**Which biaxial strain in the (001) plane gives MgSnO2 (Imma) the mean nearest-neighbour distance we want?**

For MgSnO2 (Imma), which biaxial strain in the (001) plane gives a mean nearest-neighbour distance of 2.0879 Å, within 0.0020 Å? I find out by running vdW-DF-C09 calculations in SIESTA 5.4.2. Runs are available at 0, +1, +2 and +3 % and at no other setting.

I start at 0 % and get 2.0772 Å. With the value too low, I look at what we know: stretching a crystal usually moves its atoms apart. This points me to +1 %, and that run gives 2.0884 Å.

That is close enough to 2.0879 Å, and the search ends. By interpolation between runs, the setting for exactly 2.0879 Å is about +0.96 %.